## Tuning the mean nearest-neighbour distance of CsSnI3 (cubic perovskite) by strain along [001] under uniaxial stress

Goal: find the strain along [001] under uniaxial stress at which CsSnI3 (cubic perovskite) has a mean nearest-neighbour distance of 3.3561 Å, within 0.0010 Å. We use r2SCAN calculations in the unnamed plane-wave code. The data set covers -1.6, -0.8, 0, +0.8 and +1.6 % and no other settings.

We start at 0 %. This gives 3.3800 Å. The last value was too high. It is known that stretching a crystal usually moves its atoms apart. The next run therefore uses −1.6 %, and the result is 3.3561 Å. This is within the tolerance. The search ends here.